I want to find the biaxial strain in the (001) plane at which ZrHf2V (Imm2) has a density of 10.08 g/cm³, within 0.01 g/cm³. For this I use PET-OMat-S in UPET 0.3.1. I can only run the calculation at -1, -0.5, 0, +0.5 and +1 %, so I will restrict the search to these settings.

To start, I take -0.5 % and get 10.12 g/cm³. So far the result is too high, and I know that stretching a crystal usually lowers its density. That points me to 0 %. It gives 10.08 g/cm³. That is within the tolerance, so I stop here.